Which of 12 crystals of space group Imm2 has a minimum optical phonon frequency of 113 cm⁻¹, within 3 cm⁻¹? The minimum optical phonon frequency is calculated with SevenNet-0 in SevenNet, one candidate at a time. Earlier calculations give the bulk modulus of each candidate:

| candidate | bulk modulus (GPa) |
|---|---|
| Al2B3Sb5 | 78.00 |
| Zn4Cd3O7 | 114.22 |
| Ti4WCN4 | 277.79 |
| Ga3SbAsP | 55.14 |
| TaNbAsP | 171.21 |
| Sr2Ca2As2O | 42.52 |
| ScAu7Pt | 132.38 |
| Sr2Ca2Sb2O | 38.42 |
| Cd3Cu4O7 | 88.94 |
| Co3Pd | 160.69 |
| MgCo2O3 | 108.18 |
| Hf2SiC | 148.61 |

For crystals of space group Imm2, earlier results link a higher bulk modulus mostly to a higher minimum optical phonon frequency. The next candidate is picked accordingly. First: Hf2SiC, giving 106 cm⁻¹. Below the target, so a higher bulk modulus is needed: Co3Pd, at 160.69 GPa, gives 89 cm⁻¹. Against the rule of thumb, Co3Pd lands further from the target. Bulk modulus alone does not decide, and the search goes on. As the result falls short of the target, the next candidate should have a higher bulk modulus. TaNbAsP, with 171.21 GPa, gives 114 cm⁻¹. This matches 113 cm⁻¹ within the tolerance, so this crystal is the one looked for.